# ZrO2 (P4_2/nmc): the pressure needed for a wanted elastic constant C33

The aim is to find the pressure at which ZrO2 (P4_2/nmc) has an elastic constant C33 of 449.75 GPa, to within 9.00 GPa. I use PBEsol in VASP 6.6.1. I can run calculations only at the following settings: 0, 5, 10, 15 and 20 GPa.

My first run is at 0 GPa. It gives 311.51 GPa. My first run used the setting at one end of the range, and its result came out too low. That leaves only settings on one side, so I ran 10 GPa next, which gives 408.85 GPa. The linear estimate from the last two runs is about 14.2 GPa. I run the closest setting, 15 GPa, and get 455.61 GPa. That is within the tolerance, so the search ends here.